The question was at which biaxial strain in the (001) plane the mean nearest-neighbour distance of TiW2 (Cmmm) reaches 2.742 Å, within 0.003 Å. We answered it with MACE-MPA-0 calculations in MACE 0.3.16. Runs were only possible at -1.5, -0.75, 0, +0.75 and +1.5 %.

Starting at +0.75 %, we obtained 2.733 Å. Because stretching a crystal usually moves its atoms apart and the last result was too low, the next setting followed directly: +1.5 %. Its run gave 2.740 Å. This was close enough to 2.742 Å, which ended the search after two runs.